Finding a crystal with a target longitudinal speed of sound among crystals of space group R-3m

This section describes a search among 9 crystals of space group R-3m for a longitudinal speed of sound of 4.8 km/s, within a tolerance of 0.2 km/s. Each candidate was calculated in turn with WC as implemented in SIESTA 5.4.2. For each candidate, the mean nearest-neighbour distance is already known from earlier calculations, as listed below.

| candidate | mean nearest-neighbour distance (Å) |
|---|---|
| Na4HgAs2 | 2.7779 |
| MgSnN2 | 2.2500 |
| ZnPbS2 | 2.6579 |
| Na4HgSb2 | 2.9618 |
| MgZrN2 | 2.2373 |
| LiYS2 | 2.7017 |
| RbYS2 | 2.8833 |
| NaYS2 | 2.7728 |
| KYS2 | 2.8455 |

Earlier results for crystals of space group R-3m show that those with a larger mean nearest-neighbour distance mostly have a lower longitudinal speed of sound. We use this to guide the choice of candidates.

1. The search begins with NaYS2. Its longitudinal speed of sound is 5.3 km/s.
2. Since the result is too high, we moved to a larger mean nearest-neighbour distance and calculated KYS2 (2.8455 Å), obtaining 5.3 km/s.
3. Too high a value calls for a larger mean nearest-neighbour distance. The next candidate is RbYS2, at 2.8833 Å, and it gives 4.8 km/s.

That matches the target of 4.8 km/s, so this is the crystal sought, found after three runs.